To find the biaxial strain in the (001) plane at which GaAs (zinc blende) had a volume per atom of 22.140 Å³, within 0.040 Å³, a series of PBEsol calculations was run in VASP. Only the settings -3, -2, -1 and 0 % were available for the runs.

The search began at -3 %, which gave 21.903 Å³. Because stretching a crystal usually gives it more volume, and the value obtained so far was too low, the appropriate next setting was -1 %. It gave 22.423 Å³. Drawing a straight line through the last two results placed the target near -2.1 %. The closest setting available was -2 %, and it gave 22.166 Å³. This met the target within the tolerance, which concluded the search.

Each run described above appears in the table below, ordered by when it was made.

```
strain (%)  volume per atom (Å³)
-3                        21.903
-1                        22.423
-2                        22.166
```